**Finding a target maximum zone-centre phonon frequency without LO shift among crystals that contain zirconium**

The question here is which of 9 crystals that contain zirconium reaches a maximum zone-centre phonon frequency without LO shift of 202.0 cm⁻¹, within 10.0 cm⁻¹. Candidates are calculated one after the other with PET-OMat-S, using UPET 0.3.1.

Previous calculations provide the volume per atom of each candidate. They are summarised in the table below.

| candidate | volume per atom (Å³) |
|---|---|
| Zr2SiGeS2 (P-4m2) | 17.51 |
| ZrW3N4 (C2/m) | 10.86 |
| ZrTi (CsCl type) | 20.00 |
| ZrTiMoC (P-6m2) | 15.01 |
| Zr3Hf2N5 (I4/mmm) | 11.94 |
| ZrHfW2Si4 (Pm) | 15.78 |
| Zr3Al2W3C4 (P3m1) | 13.86 |
| ZrSiGe3SnN8 (Pm) | 13.74 |
| ZrCoGe2 (Pmc2_1) | 16.45 |

Within crystals that contain zirconium, previous results show an opposite trend between the two properties: as the volume per atom increases, the maximum zone-centre phonon frequency without LO shift mostly decreases. The next candidate is chosen with this in mind.

For the first candidate, Zr3Hf2N5, the calculation gives 503.4 cm⁻¹. To bring the result down, the search picks a crystal with a larger volume per atom: ZrCoGe2 (16.45 Å³). It gives 259.1 cm⁻¹. Drawing a straight line through the last two points gives a volume per atom of roughly 17.50 Å³ for the target, and the nearest remaining candidate, Zr2SiGeS2 (17.51 Å³), yields 309.9 cm⁻¹. Against the rule of thumb, the result moved away from the target with Zr2SiGeS2. The volume per atom does not account for everything, so the search goes on. To bring the result down, the search picks a crystal with a larger volume per atom: ZrTi (20.00 Å³). It gives 197.4 cm⁻¹. With this result the search is complete. It took four runs in total.